## The density as a selection criterion for crystals that contain molybdenum

The density is to be calculated with SevenNet-0+D3(BJ) in SevenNet, one crystal at a time, until one of 13 crystals that contain molybdenum is found with a value of 5.2 g/cm³, within 0.1 g/cm³.

The table gives the known mean atomic mass of all candidates.

```
candidate  structure  mean atomic mass (u)
Mo2TeSe3       P-3m1                  92.7
WMoTe4            Cm                 131.7
WMoS4           Pmma                  68.0
WMoSe4          Amm2                  99.3
MoTeS            R3m                  85.2
W3MoS8          Imm2                  75.3
Mo2Se3S         P3m1                  76.8
WMoTe2Se2      P-6m2                 115.5
WMoSe4          Pmma                  99.3
W2MoSeS5          Cm                  78.1
W2MoS6            Cm                  72.9
WMoSe2S2        P3m1                  83.6
MoS2             R3m                  53.4
```

Among crystals that contain molybdenum, a higher mean atomic mass has mostly gone together with a higher density in earlier results. The search uses this as a guide.

Starting with WMoTe4, the calculated density is 9.0 g/cm³. The result lies above the target, which points to a lower mean atomic mass. The next candidate is MoS2, with 53.4 u, and it gives 5.2 g/cm³. The search stops at MoS2, whose value of 5.2 g/cm³ is close enough to 5.2 g/cm³. It took two runs.